In this part we want to find which of 12 crystals of space group Pmmm has a Debye temperature of 287.0 K, within 10.0 K. The Debye temperature is calculated for one candidate at a time with PET-MAD-S 1.6 in UPET 0.3.1. For each candidate, the mean nearest-neighbour distance is known from previous calculations:

```
candidate    mean nearest-neighbour distance (Å)
Ta2SiGe                                    2.592
TaNbW2                                     2.791
TaW2Mo                                     2.762
ScTaH2                                     1.925
Sc3InN4                                    2.249
NbVSiGe                                    2.571
Zr3GeO8                                    2.019
Hg3SnTe2Se2                                2.965
Nb3AgPtW3                                  2.770
TaVW2                                      2.737
Ti2AlGa                                    2.784
ZrTa3C4                                    2.241
```

To pick candidates, we used a trend from earlier results for crystals of space group Pmmm. There, a larger mean nearest-neighbour distance mostly comes with a lower Debye temperature. The first candidate is Hg3SnTe2Se2, and its Debye temperature comes out as 157.5 K. Since this is too low, the next candidate should have a smaller mean nearest-neighbour distance. We chose TaVW2 (2.737 Å) and got 302.2 K. Drawing a straight line through the two latest results, we expect the target near a mean nearest-neighbour distance of 2.761 Å. The closest remaining candidate is TaW2Mo at 2.762 Å, which gives 319.8 K. With TaW2Mo the value moved the wrong way, even though the rule of thumb said otherwise. The mean nearest-neighbour distance alone does not settle it, so we went on. As the result exceeds the target, the next candidate has a larger mean nearest-neighbour distance. This is TaNbW2, at 2.791 Å, which gives 278.1 K. So this is the crystal we were looking for.